### A crystal of the required minimum direct gap among crystals of space group Pnma

We searched among 8 crystals of space group Pnma for one with a minimum direct gap of 10.15 eV, within 0.40 eV, calculating the minimum direct gap of one candidate at a time with HSE06@PBE in GPAW 26.7.0. All crystal structures had been relaxed beforehand with PBE.

We already had the mean atomic mass for all candidates, as shown in the table.

| candidate | mean atomic mass (u) |
|---|---|
| PbF2 | 81.73 |
| SrZrO3 | 45.37 |
| AgSe | 93.42 |
| BaF2 | 58.44 |
| YF3 | 36.48 |
| SrSnSe3 | 88.65 |
| LaF3 | 48.98 |
| BaBr2 | 99.05 |

Earlier data on crystals of space group Pnma showed a higher mean atomic mass mostly paired with a smaller minimum direct gap. The next candidate was chosen with this in mind.

The search started with BaBr2. Its minimum direct gap was 5.55 eV.

The value lay below the target, so the search moved to a lower mean atomic mass. For BaF2, with 58.44 u, the calculation gave 8.95 eV.

Drawing a straight line through the last two results, we estimated that the target lay at a mean atomic mass of about 44.11 u. The closest remaining candidate was SrZrO3 (45.37 u), which gave 5.64 eV.

Contrary to the rule of thumb, the value for SrZrO3 lay further from the target, which showed that mean atomic mass alone did not decide the outcome. We continued. Since the value was below the target, the search moved to a lower mean atomic mass with YF3, at 36.48 u, which gave 10.03 eV.

The value was close enough to 10.15 eV, and the search stopped with this crystal.